The question was at which strain along [100] under uniaxial stress Tl2BiSbTe4 (C2/m) would have a band gap of 0.279 eV, to within 0.004 eV. Calculations with PBE in VASP 6.6.1 were used to answer it. Calculations could be done only for the settings -0.75, 0, +0.75 and +1.5 %, and no values between or beyond these were available.

At -0.75 %, the first calculation gave 0.250 eV. Since the first run had been at the end of the available settings and its value was too low, the remaining candidates all lay on one side. Running 0 % next gave 0.279 eV. Since this lay within the tolerance, no further runs were needed, and two runs had been made in total.